## Search over pressure for the target density of Ti2Mo2CN (I-4m2)

The aim here is to find the pressure at which Ti2Mo2CN (I-4m2) has a density of 7.09 g/cm³, to within 0.04 g/cm³. The runs were done with PBE in SIESTA. Calculations are available only at the following settings: 0, 3, 6 and 12 GPa.

At 0 GPa, the starting point, the result is 6.79 g/cm³. The value so far is too low. Since pressure raises the density, the next setting to try is 3 GPa, which gives 6.90 g/cm³. A straight line through the last two runs reaches the target at about 8.2 GPa. The nearest available setting is 6 GPa, which gives 7.00 g/cm³. The change went the right way but too little. Pushing on to 12 GPa gives 7.20 g/cm³. No setting reaches the target within the tolerance. The target of 7.09 g/cm³ lies between the results for 6 GPa and 12 GPa, which are neighbours, but neither is close enough. The nearer one is 6 GPa, with 7.00 g/cm³. A straight line between the two results would hit the target at about 8.7 GPa.